We want the minimum direct gap of GaAl3N4 (Pm-3m) to be 1.549 eV, give or take 0.020 eV. The setting we change is the biaxial strain in the (001) plane. Each run is a PBE calculation in Quantum ESPRESSO. Keep the available settings in mind. They are 0, +0.75, +1.5 and +2.25 %, and nothing in between.

We start at +0.75 %. The result is 1.765 eV. The result is too high. To see which way to go, we need a second run. At 0 % we get 1.871 eV. A straight line through the last two points meets the target at roughly +2.28 %. So we try +2.25 % next. The result is 1.562 eV. The search ends here, after three runs, since this result meets the target within the tolerance.